At which pressure does the lattice parameter a of GaB2AsN2 (P3m1) reach 3.087 Å, within 0.003 Å? Calculations with PET-OMat-S in UPET 0.3.1 answer this. We can compute results at 0, 2.5, 5, 7.5 and 10 GPa, and at no other setting.

First, a run at 0 GPa. It gives 3.105 Å.

The value so far is too high. It is known that pressure usually shortens the lattice parameters. The next run therefore used 2.5 GPa and gave 3.088 Å.

This is close enough to the target of 3.087 Å. The search stops here.